Among 10 crystals that contain tellurium, the search looks for an effective hole mass of 0.15 mₑ, allowing 0.02 mₑ. Each candidate is calculated separately with LDA in VASP.

Known values of the band gap, from previous calculations, for all candidates:

| candidate | structure | band gap (eV) |
|---|---|---|
| ZnTe | zinc blende | 1.29 |
| Ga2TeSe | P-3m1 | 0.34 |
| CeTeO | half-Heusler | 0.78 |
| Zn5CdTe2Se3S | Cm | 0.80 |
| Zn2TeSe | P3m1 | 0.45 |
| Cd6Te3SeS2 | Cm | 0.39 |
| GeTeO4 | Cmmm | 0.42 |
| Zn5Te4S | R3m | 0.45 |
| Mg6Te3SeS2 | Cm | 2.00 |
| Be2Cd2HgTe5 | R3m | 0.53 |

The search is guided by earlier results for crystals that contain tellurium, in which a larger band gap mostly came with a larger effective hole mass.

For CeTeO, the first candidate, the effective hole mass is 1.19 mₑ. The result exceeds the target. Next comes Ga2TeSe, whose band gap is smaller at 0.34 eV. Result: 0.12 mₑ. The last two results define a straight line that reaches the target at a band gap of about 0.35 eV. The next candidate, Cd6Te3SeS2 (0.39 eV), gives 0.15 mₑ. With this result inside the tolerance, the crystal is identified and the search is complete after three runs.